We now ask at which biaxial strain in the (100) plane the mean nearest-neighbour distance of Lu2Si2O7 (C2/m) reaches 1.7270 Å, to within 0.0010 Å, and we answer this with calculations using PET-MAD-S 1.6 in UPET. Here the choice is limited: a run can be performed at -3, -1.5, 0, +1.5 and +3 %, and at no other setting.

At +3 %, the first calculation gives a value of 1.7442 Å. To correct a value that is too high, we use the fact that stretching a crystal usually moves its atoms apart. It points to 0 % as the next setting, for which we find 1.7299 Å. Going on in the same direction, to -3 %, because the last step did not go far enough, we obtain 1.7172 Å. Because the target sits between the results at -3 % and 0 %, we next try -1.5 %, between those settings, and find 1.7233 Å. The search ends without a setting that hits the target. The results for the neighbouring settings -1.5 % and 0 % bracket 1.7270 Å, but neither lies within the tolerance. Interpolating linearly between them, the target would be reached at about -0.7 %, while the closest actual result is that of 0 %, 1.7299 Å.

It is helpful to see the whole sequence at once, so the table below gives each run described above in the order in which it was carried out.

| strain (%) | mean nearest-neighbour distance (Å) |
|---|---|
| 3 | 1.7442 |
| 0 | 1.7299 |
| -3 | 1.7172 |
| -1.5 | 1.7233 |